**Finding the biaxial strain in the (0001) plane that gives VB2 (P6/mmm) the wanted mean nearest-neighbour distance**

We looked for the biaxial strain in the (0001) plane at which the mean nearest-neighbour distance of VB2 (P6/mmm) comes to 1.876 Å, give or take 0.002 Å. All runs were done with LDA in CP2K. The available runs cover -2.4, -1.6, -0.8 and 0 %, and nothing in between or beyond.

Starting at -0.8 %, we get 1.880 Å. So far the result is too high. We know that stretching a crystal usually moves its atoms apart, so the search moves to -1.6 %. That run gives 1.869 Å. Between the neighbouring settings -1.6 % and -0.8 % the result passes the target of 1.876 Å, but both miss it by more than the tolerance. So no setting fits. The closest one is -0.8 %, with 1.880 Å, and a straight line between the two results crosses the target at about -1.09 %.